A target density of states near the Fermi level among crystals that contain germanium

Which of 10 crystals that contain germanium has a density of states near the Fermi level of 1.223 states/eV per atom? A deviation of up to 0.020 states/eV per atom is accepted. The density of states near the Fermi level is computed with revPBE in Quantum ESPRESSO, for one crystal after another. Before these calculations, the structures had been relaxed with PBE.

The mean atomic mass of every candidate is already known and is listed below.

```
candidate	structure	mean atomic mass (u)
TiNbSiGe	Cm	60
Fe3Ge	Cu3Au type	60
Pd4SiGe3	Pm	84
Si4Ge3Pb3	Imm2	95
PdWGe2	P2_1	109
Ni4SiGe3	Pm	60
CoPdGe2	P2_1	78
Pt4Si3Ge	R3m	117
PdIrGe2	P2_1	111
Mn3Ge	Cu3Au type	59
```

Among crystals that contain germanium, a higher mean atomic mass mostly goes with a lower density of states near the Fermi level. The search uses this to choose the next candidate. Candidate one is Ni4SiGe3. It yields 0.290 states/eV per atom. The value is too low. Mn3Ge is calculated next, because its mean atomic mass of 59 u is lower. The result is 1.212 states/eV per atom. This crystal meets the tolerance. The search among candidates is complete.